We sought the share of Sr replaced by Ca at which the mean nearest-neighbour distance of SrO (rock salt) reaches 2.5720 Å, within 0.0090 Å, using rigid-ion Morse calculations in LAMMPS. Runs are available at 0, 25, 50, 75 and 100 % and at no other settings.

We began at 50 %, which yields 2.4846 Å. Since the first value is below the target and its dependence on the setting is not yet known, a second run at 25 % was made. The result is 2.5300 Å. From the last two runs, a linear estimate puts the target at approximately 2 %. At 0 %, the closest available setting, the value is 2.5727 Å. This meets the target within the tolerance, and the search is therefore complete.